At what pressure is the median optical transition energy of MgSiO3 (Cmcm) equal to 15.751 eV, within 0.010 eV? We answer with HSE06 runs in VASP. We may compute the crystal at 0, 1.5, 3 and 4.5 GPa and at no other setting.

At 1.5 GPa, the first run gives 15.835 eV. Too high. A single run does not tell the direction, so we try 0 GPa as well and get 15.753 eV. Close enough to 15.751 eV, within the tolerance. Done.